The question is which share of Pd replaced by Ni brings the density of CuPd2Sn (Pmmm) to 10.35 g/cm³, within 0.05 g/cm³. Runs with HSE06 in the unnamed plane-wave code are used to find it. Only the settings 0, 25, 62.5, 87.5 and 100 % are accessible in the calculations.

The first run, at 0 %, gives 10.58 g/cm³. The first run was made at an extreme setting. Its result was too high. This left only the settings on one side as candidates. The next choice was 62.5 %, which gave 9.94 g/cm³. Drawing a straight line through the last two points places the target near 22 %. At 25 %, the nearest setting, the result is 10.35 g/cm³. This value is within the tolerance. The search ends after three runs.

For reference, the following table gathers the runs in their original order.

```
share replaced (%)  density (g/cm³)
0                             10.58
62.5                           9.94
25                            10.35
```